At which biaxial strain in the (100) plane does the volume per atom of AgAu3Pd4 (C2/m) reach 15.92 Å³, to within 0.02 Å³? Calculations with EAM in LAMMPS are used to find out. A run may be requested at -1.5, 0, +1.5 and +3 %, but not at any other setting.

Starting at -1.5 %, we obtain 15.67 Å³. So far the result is too low. Given that stretching a crystal usually gives it more volume, the setting on the side indicated is 0 %, and it yields 15.80 Å³. The last two points, joined by a straight line, reach the target at about +1.4 %. The closest available setting, +1.5 %, gives 15.93 Å³. The result falls within the tolerance, so no further runs are needed. In all, three runs were made.